## Screening of crystals of the CsCl type for a chosen elastic constant C12

Which of 9 crystals of the CsCl type has an elastic constant C12 of 61.95 GPa, within 4.00 GPa? We calculate elastic constant C12 for one candidate at a time, at the r2SCAN level with VASP.

For each candidate, the mean nearest-neighbour distance from earlier calculations is shown below.

```
candidate  mean nearest-neighbour distance (Å)
MgAu                                    2.8290
HfCo                                    2.7384
YHg                                     3.2091
VMo                                     2.6506
GaAg                                    2.8276
ScNi                                    2.7294
FeCo                                    2.4574
KI                                      3.7175
TiPt                                    2.7407
```

Earlier results for crystals of the CsCl type indicate that those with a larger mean nearest-neighbour distance mostly have a lower elastic constant C12, which is used to guide the search.

1. First in line is HfCo, with an elastic constant C12 of 93.22 GPa.
2. Since the value is too high, MgAu is tried next, having a larger mean nearest-neighbour distance of 2.8290 Å. It yields 83.51 GPa.
3. A larger mean nearest-neighbour distance is needed, and YHg (3.2091 Å) is calculated next, returning 59.48 GPa.

YHg meets the target with 59.48 GPa, after three runs.